# Reaching a target volume per atom in CdO (rock salt) by adjusting the biaxial strain in the (110) plane

The question is at which biaxial strain in the (110) plane the volume per atom of CdO (rock salt) reaches 12.932 Å³, within 0.020 Å³. Calculations with WC in SIESTA are used to answer it. No settings other than -1, 0, +1 and +2 % can be run.

Starting at 0 %, the calculation returns 12.796 Å³. The value so far is too low. It is known that stretching a crystal usually gives it more volume. The next run therefore uses +1 %, which gives 12.927 Å³. With this value the target is reached within the tolerance. The search is complete.